We search for the strain along [11-20] under uniaxial stress that brings the minimum direct gap of Al2O3 (R-3c) to 7.09 eV. The tolerance is 0.01 eV. All runs use r2SCAN in VASP. Runs are possible only at -0.8, 0, +0.8 and +1.6 %.

First run: at +1.6 %, the value is 6.99 eV.

The first run sat at the edge of the available settings. Its value came out too low. All remaining candidates lie on one side, and 0 % is next. It yields 7.18 eV.

By a linear estimate, the target lies at about +0.76 %. The next run is at +0.8 %, the nearest available setting. It yields 7.09 eV.

This result meets the target. The search stops after three runs.